Among 15 crystals that contain hafnium, I searched for a mean nearest-neighbour distance of 2.29 Å within 0.03 Å, running PBEsol in SIESTA for one candidate at a time.

Candidates with their known mean atomic mass:

```
candidate   structure  mean atomic mass (u)
Hf2NiPtGe2      P-4m2                   126
HfTaC2          P-3m1                    96
HfTiS4           R-3m                    59
HfV3C4          Pm-3m                    47
Sr2ZrHfO6       Fm-3m                    54
Hf2TiN3          C2/m                    74
Hf4Ti2C3N3         Pm                    74
HfSiC2            R3m                    58
HfSnO4         I4_1/a                    60
ZrHf3O8        P4/mmm                    63
HfNbN2           R-3m                    75
HfMoCN           P3m1                    75
HfSe        NiAs type                   129
Hf2Cu          I4/mmm                   140
Hf2SiGeTe8       Pmmm                   123
```

For crystals that contain hafnium, previous results show a trend: higher mean atomic mass, mostly larger mean nearest-neighbour distance. The choice of candidates follows it.

First candidate: HfSe, with a mean nearest-neighbour distance of 2.71 Å. Above target, so the next candidate has a lower mean atomic mass: HfNbN2 at 75 u. It gives 2.22 Å. Since the value is too low, a higher mean atomic mass is needed. HfTaC2, with 96 u, gives 2.29 Å. That is close enough to 2.29 Å to be within the tolerance, so this crystal is the one sought.